Task: find, among 10 films with (11-20) faces, a crystal whose surface energy is 1.246 J/m² (tolerance 0.040 J/m²). Method: PBEsol, program: VASP, one candidate per run. The following table lists the mean nearest-neighbour distance of each candidate, known from earlier calculations.

| candidate | crystal structure | film | mean nearest-neighbour distance (Å) |
|---|---|---|---|
| Ga5As2P3(11-20) | R3m | 3.9 Å | 2.321 |
| Y2Ni2BiSb(11-20) | R3m | 4.5 Å | 2.531 |
| BeO(11-20) | wurtzite | 13.5 Å | 1.611 |
| Ca2SbCl(11-20) | P3m1 | 9.2 Å | 2.814 |
| AlGaIn3P5(11-20) | R3m | 4.0 Å | 2.374 |
| InNi2AuBi(11-20) | P3m1 | 8.7 Å | 2.591 |
| Al3NiCu(11-20) | P3m1 | 4.1 Å | 2.420 |
| BiSbTe(11-20) | P3m1 | 8.8 Å | 2.901 |
| GaAlP2(11-20) | P3m1 | 7.7 Å | 2.321 |
| InGaZnO4(11-20) | R3m | 6.6 Å | 1.938 |

Among films with (11-20) faces, a larger mean nearest-neighbour distance has mostly gone with a lower surface energy in earlier results. The search uses this as a guide.

1. The first candidate is InNi2AuBi(11-20). Its surface energy comes out at 1.048 J/m².
2. Since the value is below the target, we move to a smaller mean nearest-neighbour distance and take Al3NiCu(11-20), whose mean nearest-neighbour distance is 2.420 Å. The result is 1.579 J/m².
3. Fitting a straight line to the last two results gives a mean nearest-neighbour distance of roughly 2.527 Å. Of those left, Y2Ni2BiSb(11-20) (2.531 Å) is nearest, and its value is 1.257 J/m².

This crystal meets the target 1.246 J/m² within the tolerance, so it is the one sought. The search ends after three runs.